The question is which of 12 films with (001) faces that contain oxygen has a surface energy of 0.632 J/m², to within 0.070 J/m². Candidates are calculated one after the other with rigid-ion Morse in LAMMPS. For each candidate, earlier calculations provide the mean nearest-neighbour distance. They are summarised below.

| candidate | crystal structure | film | mean nearest-neighbour distance (Å) |
|---|---|---|---|
| Mg5Zn2O7(001) | C2/m | 13.2 Å | 2.0455 |
| Al2Si2O7(001) | C2/c | 8.8 Å | 1.6062 |
| TiSiO4(001) | P2/c | 8.9 Å | 1.7604 |
| MgO(001) | rock salt | 10.6 Å | 2.1157 |
| TiO2(001) | I4_1/amd | 4.8 Å | 1.9198 |
| BaO(001) | rock salt | 13.7 Å | 2.7505 |
| Al2O3(001) | C2/m | 16.3 Å | 1.7234 |
| SrMgO2(001) | Pnma | 5.7 Å | 2.0416 |
| Mg4ZnO5(001) | Immm | 15.1 Å | 2.0779 |
| Mg4Zn3O7(001) | C2/m | 13.4 Å | 2.0454 |
| TiGeO4(001) | P2_1/c | 7.4 Å | 1.8450 |
| Ba2SnO4(001) | I4/mmm | 19.9 Å | 2.2598 |

For films with (001) faces that contain oxygen, the surface energy has mostly decreased as the mean nearest-neighbour distance increased in earlier results. The choice of the next candidate follows this pattern.

The search starts with Al2O3(001), which gives 2.474 J/m². This result is too high. A crystal with a larger mean nearest-neighbour distance is taken next. This is BaO(001), with a mean nearest-neighbour distance of 2.7505 Å, and it gives 0.576 J/m². This crystal meets the target of 0.632 J/m² within the tolerance. Two runs were needed in total.